### Picking a crystal by its minimum optical phonon frequency among crystals of space group I-4

Which of these 9 crystals of space group I-4 has a minimum optical phonon frequency of 110.37 cm⁻¹, within 4.00 cm⁻¹? We'll check them one by one, using PET-OMat-S in UPET 0.3.1.

First, the mean atomic mass. We already have it for all of them:

| candidate | mean atomic mass (u) |
|---|---|
| Hf5GeN8 | 76.9 |
| In2CuAgS4 | 66.2 |
| AlGa4P5 | 46.1 |
| LiZnPO4 | 23.9 |
| Al5BiP4 | 46.8 |
| Al5AsP4 | 33.4 |
| NaAl2AgTe4 | 86.9 |
| SiGeS4 | 38.2 |
| Al5SbP4 | 38.1 |

In crystals of space group I-4, earlier results link the two the other way round. A higher mean atomic mass mostly means a lower minimum optical phonon frequency. We let that steer the choice. Let's begin with NaAl2AgTe4. We get 27.80 cm⁻¹. Below target. Next is AlGa4P5, whose mean atomic mass is lower, at 46.1 u. We get 112.20 cm⁻¹. That matches 110.37 cm⁻¹. This is the one. It took two runs.